For WMoN2 (P6_3/mmc), the biaxial strain in the (0001) plane giving a density of 12.668 g/cm³, within 0.030 g/cm³, was sought. The runs used PET-MAD-S 1.6 in UPET 0.3.1. Runs were available for -1.6, -0.8, 0, +0.8 and +1.6 %, and only for these.

The run at -0.8 % came first and yielded 12.895 g/cm³. It is known that stretching a crystal usually lowers its density. With the value too high, +0.8 % was chosen next and gave 12.611 g/cm³.

The runs at -0.8 % and +0.8 % fell on opposite sides of the target. A run at 0 %, in between, gave 12.752 g/cm³. Between the neighbouring settings 0 % and +0.8 %, the results bracketed the target of 12.668 g/cm³, yet neither lay within the tolerance. The nearer of the two was +0.8 %, at 12.611 g/cm³. Interpolating in a straight line gave about +0.48 % for the target.

The runs described above are listed below in the order in which they were carried out.

| strain (%) | density (g/cm³) |
|---|---|
| -0.8 | 12.895 |
| 0.8 | 12.611 |
| 0 | 12.752 |